The aim is to find the biaxial strain in the (001) plane at which CuBiS2 (Pnma) has a minimum direct gap of 0.72 eV, within 0.01 eV. Each run is a PBEsol+U calculation in VASP. The structures were relaxed with a different method, PBE, before these calculations. The available settings are 0, +1.2, +2.4 and +3.6 %, and no others can be run.

A first run at 0 % gives 0.79 eV.

An end setting was tried first, and the value it gave lies above the target. The remaining candidates are therefore all on one side. +2.4 % is next and yields 0.72 eV.

That lies within the tolerance around the target of 0.72 eV. The search stops here.